Tuning the volume per atom of Al5AsP4 (Imm2) by strain along [100] under uniaxial stress

The question is which strain along [100] under uniaxial stress brings the volume per atom of Al5AsP4 (Imm2) to 21.144 Å³, within 0.020 Å³. It is answered by GFN1-xTB calculations carried out with tblite 0.8.0. Runs are available at -3, -2, -1 and 0 % and at no intermediate or further settings.

At 0 %, the first calculation gives 21.454 Å³. It is known that stretching a crystal usually gives it more volume. With the current value too high, this points to −2 % as the next setting. The run gave 21.245 Å³. A straight line through the last two runs reaches the target at about −3.0 %. The nearest available setting is −3 %, which gives 21.136 Å³. Since this is close enough to 21.144 Å³, the search is complete.

The runs described above are listed in the following table in order of execution.

```
strain (%)	volume per atom (Å³)
0	21.454
-2	21.245
-3	21.136
```